**Setting the share of Zn replaced by Cd for a target density in HgZnTe2 (Cm)**

Calculations with r2SCAN in VASP are used to find the share of Zn replaced by Cd at which the density of HgZnTe2 (Cm) comes to 6.732 g/cm³, within 0.009 g/cm³. The available runs cover 0, 33.3, 66.7 and 100 % and nothing in between.

The first run, at 33.3 %, gives 6.751 g/cm³.

To see which way the value moves after a first result that is too high, we add a run at 0 % and obtain 6.799 g/cm³.

The last change was in the wrong direction. A run at 66.7 %, on the other side, yields 6.707 g/cm³.

The search ends without a match. The target, 6.732 g/cm³, falls between the results for 33.3 % and 66.7 %, two adjacent settings, yet both miss it by more than the tolerance. The nearest result is 6.751 g/cm³, from 33.3 %. Drawing a straight line between the two results puts the target at roughly 48 %.

All of the runs discussed above are gathered here in the order they were performed.

```
share replaced (%),density (g/cm³)
33.3,6.751
0,6.799
66.7,6.707
```